## Finding the biaxial strain in the (001) plane at which WMoSi3Ge (P4mm) reaches a given strain normal to the plane

Calculations with LDA in VASP are used to find a biaxial strain in the (001) plane for WMoSi3Ge (P4mm). At that setting, the strain normal to the plane should equal -0.41 % within 0.08 %. Runs are possible at -2, -1, +1 and +2 %, and at no other setting.

At -2 %, the starting point, the value is 0.91 %.

The current value is too high. We recall that a crystal that is stretched in a plane usually gets thinner across it. This points to +1 % as the next setting, and the calculation gives -0.38 %. The target of -0.41 % is thus met. The search required two runs.